Finding a crystal with a given surface energy among films that contain tin

The aim is to find which of 11 films that contain tin has a surface energy of 1.39 J/m², within 0.04 J/m². The surface energy is calculated with r2SCAN in the unnamed plane-wave code, one candidate at a time. For each candidate, the mean nearest-neighbour distance has been computed before. The following table lists these values.

| candidate | crystal structure | film | mean nearest-neighbour distance (Å) |
|---|---|---|---|
| SnSeS(110) | Imma | 10.6 Å | 2.571 |
| SiGeSnN4(010) | P2_1/m | 4.7 Å | 1.761 |
| Sr2TiSnO6(100) | I4/m | 11.3 Å | 2.047 |
| CuSn4(010) | Ccce | 6.0 Å | 2.727 |
| AuPtSn8(010) | C222 | 17.6 Å | 2.788 |
| Ge2SnO6(001) | C2/c | 5.3 Å | 1.780 |
| Cu2SnTe3(100) | Imm2 | 8.6 Å | 2.569 |
| SnO2(100) | rutile | 12.1 Å | 2.034 |
| RuSn2(100) | I4/mcm | 15.9 Å | 2.712 |
| BeAg2SnSe4(100) | I-4 | 5.9 Å | 2.372 |
| SnSiO4(010) | Cmmm | 6.5 Å | 1.839 |

Previous work on films that contain tin indicates that a larger mean nearest-neighbour distance usually accompanies a lower surface energy. This relation helps decide which candidate to try next.

1. The first calculation, for RuSn2(100), yields a surface energy of 1.15 J/m².
2. The value is below the target. The next candidate therefore has a smaller mean nearest-neighbour distance: Cu2SnTe3(100), at 2.569 Å, gives 0.36 J/m².
3. The result for Cu2SnTe3(100) moved away from the target, contrary to the rule of thumb, so the mean nearest-neighbour distance is evidently not all that counts. The search continues. Since the last result is too low, SnSiO4(010) is chosen next for its smaller mean nearest-neighbour distance of 1.839 Å. The calculation gives 1.22 J/m².
4. The result lies below the target, so the next choice is SiGeSnN4(010), with a smaller mean nearest-neighbour distance of 1.761 Å. This gives 2.19 J/m².
5. Joining the last two results with a straight line points to a mean nearest-neighbour distance of about 1.825 Å. Among those still untried, Ge2SnO6(001) (1.780 Å) is nearest, and its result is 1.39 J/m².

This crystal is therefore the one that was looked for, and the search ends here.